**Identifying a crystal with a target band gap among crystals that contain rubidium**

Which of 11 crystals that contain rubidium has a band gap of 0.9 eV, within 0.2 eV? We calculated the band gap with HSE06@PBE in GPAW, one candidate at a time. The crystal structures had previously been relaxed with PBE. For all candidates, the mean atomic mass is known in advance, as listed below.

| candidate | structure | mean atomic mass (u) |
|---|---|---|
| Rb2HfF6 | P-3m1 | 51 |
| Cs3Rb2KBr3Cl3 | Cmm2 | 80 |
| RbReO4 | I4_1/a | 56 |
| Rb2PdBiAs | Amm2 | 112 |
| CsRb3I2Br2 | I4/mmm | 100 |
| RbLaZrHfO6 | Cm | 59 |
| RbHgF3 | cubic perovskite | 69 |
| Cs2RbBiF6 | Fm-3m | 67 |
| Cs3RbF4 | Cmmm | 70 |
| Rb3KCl2F2 | Pm | 51 |
| Cs2RbBr3 | I4/mmm | 98 |

For crystals that contain rubidium, earlier results indicate that the band gap is mostly smaller where the mean atomic mass is higher. The search made use of this relation.

The calculation for Rb3KCl2F2, taken first, gives 6.3 eV.

As the result exceeds the target, we turned to a crystal with a higher mean atomic mass, namely CsRb3I2Br2 (100 u), which yields 4.7 eV.

Since the result is too high, Rb2PdBiAs, whose mean atomic mass is higher at 112 u, was calculated next, giving 0.9 eV.

As this value matches the target within the tolerance, the search ends with this crystal, after three runs in total.